Which of the crystals that contain carbon has the wanted minimum direct gap?

We search 16 crystals that contain carbon for a minimum direct gap of 7.458 eV, within 0.200 eV, calculating one candidate at a time with r2SCAN in VASP. PBEsol supplies the relaxed structures on which these calculations rest. Our starting point is the mean atomic mass of each candidate, listed below.

| candidate | structure | mean atomic mass (u) |
|---|---|---|
| Ag2SiSnCO7 | P2_1/m | 41 |
| Ge3C5 | P-43m | 35 |
| KC | Immm | 26 |
| MnCO3 | R-3c | 23 |
| Si2CO6 | C2 | 18 |
| Ge3CO8 | Cmmm | 30 |
| Si4SnC5 | R3m | 29 |
| SiCO4 | P2 | 17 |
| SiC | zinc blende | 20 |
| SiCO4 | C222_1 | 17 |
| SiSn3C4 | P-43m | 54 |
| Cu2SeC2SN2 | Pm | 36 |
| SiC2 | P-3m1 | 17 |
| Si4C | C2 | 25 |
| Na2SiSnCO7 | P2_1/m | 26 |
| TiSi5C6 | P3m1 | 22 |

Earlier results for crystals that contain carbon show that those with a higher mean atomic mass mostly have a smaller minimum direct gap. We use this to guide the choice.

Our first choice, KC, yields 3.513 eV. The result falls short, so we pick SiCO4 (P2), whose mean atomic mass is lower at 17 u. We obtain 7.332 eV. With this crystal the search is complete after two runs, since it is the one we are looking for.